# A chosen mean nearest-neighbour distance for HfNb3O8 (Pmmm), reached by varying the biaxial strain in the (001) plane

We look for the biaxial strain in the (001) plane that brings the mean nearest-neighbour distance of HfNb3O8 (Pmmm) to 2.038 Å (tolerance 0.002 Å), calculating with PBE in SIESTA. Keep in mind that runs are restricted to -0.8, 0, +0.8 and +1.6 %.

A first run at +0.8 % comes out at 2.061 Å.

So far the result is too high. We know that stretching a crystal usually moves its atoms apart. That points to -0.8 %, which gives 2.039 Å.

That is within the tolerance, so the search stops here.